# Screening crystals that contain zirconium for a target band gap

The aim is to find which of 12 crystals that contain zirconium has a band gap of 10.2 eV, within 0.2 eV. The band gap is calculated with GLLB-SC in GPAW, one candidate at a time. The geometries of the crystals come from an earlier relaxation with r2SCAN+D3(BJ).

The mean atomic mass of each candidate is known beforehand and appears in the table below.

| candidate | structure | mean atomic mass (u) |
|---|---|---|
| ZrHf4Se10 | P-3m1 | 106.33 |
| ZrSeS | C2/m | 67.42 |
| ZrSn2Se3S3 | Cm | 73.53 |
| ZrBr4 | P2/c | 82.17 |
| ZrHf2SeS5 | P3m1 | 76.39 |
| ZrPtS4 | P2/m | 69.09 |
| ZrHfS4 | C2/m | 66.33 |
| ZrF4 | Ccce | 33.44 |
| ZrSn3Se4S4 | P-3m1 | 74.29 |
| ZrS2 | CdI2 type | 51.78 |
| ZrSn2S6 | C2/m | 57.89 |
| ZrHfCl8 | P-1 | 55.33 |

The search is guided by a trend seen in earlier results for crystals that contain zirconium, where a higher mean atomic mass mostly comes with a smaller band gap.

Starting with ZrSn2Se3S3, we obtain 1.1 eV.

The result lies below the target, so the next choice is ZrF4, with a lower mean atomic mass of 33.44 u. This gives 10.1 eV.

This crystal meets the requirement, and the search is complete after two runs.